We seek the pressure for which the lattice parameter a of AlB2N3 (C2/m) equals 13.38 Å within 0.03 Å. The calculations are done with rev-vdW-DF2 using VASP. The set of possible settings was limited to 0, 0.5, 1, 1.5 and 2 GPa.

The starting point is 0 GPa. It gives 13.68 Å. The value obtained so far is too high. Since pressure usually shortens the lattice parameters, the search moves to 1 GPa. This run gives 13.37 Å. The result falls within the tolerance. In total, the search took two runs.